The task is to find which of 13 films that contain phosphorus comes to an ionisation energy of 2.937 eV, allowing 0.060 eV. The candidates are calculated with PBEsol in Quantum ESPRESSO, one at a time. From previous calculations, the mean nearest-neighbour distance is known for all of the candidates. These values are collected in the table.

```
candidate         crystal structure                   film  mean nearest-neighbour distance (Å)
Na3PN2O6(010)                  Imm2                 10.5 Å                                 1.61
YInP2(110)                        –  8 Å, Y at the surface                                 2.61
Mg3P2(111)                    Pn-3m                 13.8 Å                                 2.54
Al2PN(11-20)                   P3m1                  3.5 Å                                 1.91
GaInSbP(11-20)                 P3m1                  4.2 Å                                 2.43
Al2GaP3(010)                   Imm2                  5.8 Å                                 2.34
Ga3AsP2(100)                  I-4m2                  3.9 Å                                 2.31
AlBPN(010)                       Cm                  7.7 Å                                 1.74
InP(110)                          –  8 Å, P at the surface                                 2.52
AlGaInP3(010)                    Cm                  5.9 Å                                 2.37
Ba2TlPCl2(11-20)              P-6m2                  4.4 Å                                 2.99
CaIn2P2(11-20)             P6_3/mmc                  8.0 Å                                 2.57
AgPS3(010)                     C2/m                 10.1 Å                                 2.12
```

For films that contain phosphorus, previous calculations suggest that a larger mean nearest-neighbour distance usually goes together with a smaller value of the ionisation energy. The search made use of this trend. The first candidate is YInP2(110), and its ionisation energy comes out as 4.458 eV. Since the result is above the target, a crystal with a larger mean nearest-neighbour distance is chosen next. This is Ba2TlPCl2(11-20), whose mean nearest-neighbour distance is 2.99 Å, and it gives 2.902 eV. This matches the target of 2.937 eV within the tolerance, so the search among the crystals ends here.